The question is which of 12 crystals of three elements has a transverse speed of sound of 4.1 km/s, within 0.2 km/s. The transverse speed of sound is calculated one candidate at a time with PBE in the unnamed code.

The table below gives the mean nearest-neighbour distance of each candidate, taken from earlier calculations.

| candidate | mean nearest-neighbour distance (Å) |
|---|---|
| TiMoN2 (P6_3/mmc) | 2.1544 |
| CaRuO3 (cubic perovskite) | 2.1223 |
| Sc4InN5 (C2/m) | 2.2290 |
| SiGeO4 (I-4) | 1.6567 |
| RbKBr2 (P4/mmm) | 3.5500 |
| Nb2SiC (P4/mmm) | 2.4194 |
| TiNbC2 (P4/mmm) | 2.2000 |
| MgAuSn (half-Heusler) | 2.8202 |
| AlNi2O4 (spinel) | 1.8731 |
| Ga2SbAs (Pmc2_1) | 2.5424 |
| Cu3Au5Sn8 (C2/m) | 2.7321 |
| Si9Ge3N16 (P1) | 1.7520 |

The choice of candidates follows a trend seen in earlier results for crystals of three elements. In these, a larger mean nearest-neighbour distance usually comes with a lower transverse speed of sound.

We start with TiNbC2. The calculation gives 5.7 km/s.

This is too high. A crystal with a larger mean nearest-neighbour distance is next: Cu3Au5Sn8, with 2.7321 Å. It gives 1.6 km/s.

The target is estimated at a mean nearest-neighbour distance of about 2.4076 Å by a straight line through the last two points, and Nb2SiC, with 2.4194 Å, is the closest remaining choice. It gives 4.1 km/s.

This is the crystal that was looked for. No further candidates need to be checked.